The ionisation energy of BiSbTe3 (single layer) as a function of biaxial strain in its plane

The question is which biaxial strain in its plane gives BiSbTe3 (single layer) an ionisation energy of 4.753 eV, within 0.030 eV. Runs at several settings with PBE+D3(BJ) in VASP answer it. For reference, the available settings are -3, -1.5, 0, +1.5 and +3 %, and no others.

The first run, at +3 %, gives 5.257 eV. A value above the target at the outermost setting leaves settings on one side only. The next, 0 %, yields 5.050 eV. A linear estimate based on the two most recent runs points to about −4.3 %. Running at the nearest setting, −3 %, gives 4.736 eV. That is close enough to the target of 4.753 eV, and the search stops here.